Calculations with PBEsol in VASP 6.6.1 locate the biaxial strain in the (110) plane at which the mean nearest-neighbour distance of Ba2ZrSnO6 (P4/mmm) comes to 2.248 Å, accepting a deviation of 0.001 Å. We compute this quantity only at 0, +1.2, +2.4 and +3.6 %.

At +3.6 %, the calculation yields 2.262 Å. So far the value is too high. The known trend that stretching a crystal usually moves its atoms apart points toward +2.4 %, and the run there produces 2.256 Å. From a linear estimate, the target lies at about +0.8 %. The nearest setting we can use is +1.2 %, and it yields 2.248 Å. The result meets the tolerance, and no further runs are needed.